Adjusting biaxial strain in the (0001) plane to reach a target density in Co3RuSi4 (R3)

To find the biaxial strain in the (0001) plane that gives Co3RuSi4 (R3) a density of 6.82 g/cm³ (within 0.01 g/cm³), we ran a series of MACE-MPA-0 calculations in MACE 0.3.16. For this question, the choice is limited to 0, +1, +2 and +3 %, since those are the only settings at which runs are possible.

We start at 0 %. This gives 7.09 g/cm³.

At this point the result is too high. It is known that stretching a crystal usually lowers its density. Following that, the next run uses +1 %, and the value there is 7.00 g/cm³.

Drawing a straight line through the last two results, the target falls at about +3.0 %. The nearest setting we can use is +3 %. It gives 6.82 g/cm³.

This falls inside the tolerance, so no further runs are needed. In total the search took three runs.